Using MACE-MPA-0 in MACE 0.3.16, we calculate the Debye temperature of 9 crystals of three elements one at a time until we find one at 518.97 K, within 10.00 K.

The following table lists the mean atomic mass of each candidate, known before the search.

| candidate | mean atomic mass (u) |
|---|---|
| TaNbP2 (Pmm2) | 84.0 |
| Hg7Se5S2 (R3m) | 133.1 |
| Hf4VC5 (I4/mmm) | 82.5 |
| CoNiSn4 (P4/mmm) | 98.7 |
| Ga3InN4 (Cm) | 47.5 |
| Ga7SbAs8 (Pm) | 75.6 |
| TaMnP2 (P-3m1) | 74.5 |
| Nb2PtRu (P4/mmm) | 120.5 |
| ZrGaCo2 (Heusler) | 69.7 |

A useful guide comes from earlier results for crystals of three elements: where the mean atomic mass is higher, the Debye temperature is mostly lower. Our first calculation was for ZrGaCo2. Its Debye temperature is 417.01 K. This falls short of the target. A candidate with a lower mean atomic mass is needed, and Ga3InN4, with a mean atomic mass of 47.5 u, gives 520.83 K. With this value inside the tolerance, the search is complete and this crystal is the answer.